### ZrHfSn2S8 (C2/m): the biaxial strain in the (001) plane required for a prescribed mean nearest-neighbour distance

For ZrHfSn2S8 (C2/m), we searched for the biaxial strain in the (001) plane yielding a mean nearest-neighbour distance of 2.566 Å within 0.001 Å, with each run calculated at the r2SCAN level in VASP 6.6.1. Runs can be carried out only at -2.4, -1.2, 0, +1.2 and +2.4 %, with no intermediate settings.

The first run, at 0 %, gives 2.552 Å.

So far the value is too low. It is known that stretching a crystal usually moves its atoms apart, and the search therefore continues with +2.4 %, for which we obtain 2.566 Å. With this result inside the tolerance, the search stops, having taken two runs in total.